We want to find the strain along [001] under uniaxial stress at which SrAgSF (P4/nmm) has a volume per atom of 17.31 Å³, allowing a tolerance of 0.01 Å³. The calculations use PBEsol+D3(BJ) in SIESTA 5.4.2. The available settings for this search are -3.6, -2.4, -1.2 and 0 %, so the answer has to be taken from these alone.

At -3.6 %, the starting point, the result is 17.22 Å³.

With the value too low, the choice of the next setting follows from the fact that stretching a crystal usually gives it more volume. Accordingly, -2.4 % is tried next, and it yields 17.31 Å³. Since this matches the target of 17.31 Å³ within the tolerance, no further runs are needed.